At what strain along [110] under uniaxial stress does the mean nearest-neighbour distance of NaGe5 (P-42_1m) reach 2.531 Å, within 0.001 Å? Calculations with PBEsol in GPAW 26.7.0 answer this question. Only the settings -2, -1, 0, +1 and +2 % can be computed.

The first run, at +1 %, gives 2.547 Å.

The value so far is too high. It is known that stretching a crystal usually moves its atoms apart. The next setting is therefore 0 %, on the side this points to. It gives 2.542 Å.

By a linear estimate, the target lies at about -2.2 %. The closest setting we can use is -2 %, which gives 2.531 Å.

This meets the target of 2.531 Å within the tolerance. The search stops after three runs.

The complete sequence of runs is given in the table that follows. Each row corresponds to one run, in chronological order.

```
strain (%)  mean nearest-neighbour distance (Å)
1                                         2.547
0                                         2.542
-2                                        2.531
```